### Biaxial strain in the (001) plane as a handle on the maximum zone-centre phonon frequency without LO shift of YSc2InN4 (P4mm)

For YSc2InN4 (P4mm), the task is to tune the biaxial strain in the (001) plane until the maximum zone-centre phonon frequency without LO shift is 592.95 cm⁻¹ to within 1.00 cm⁻¹. The calculations were done with PET-MAD-S 1.6 in UPET. Runs are limited to -2.25, -1.5, -0.75 and 0 %, and no other settings are available.

Starting at -2.25 %, the result is 587.55 cm⁻¹.

Since the first run used an extreme setting and its value was too low, the search can only move one way from there. The next run, with -1.5 %, gave 592.55 cm⁻¹.

That's within the tolerance, so the search is done.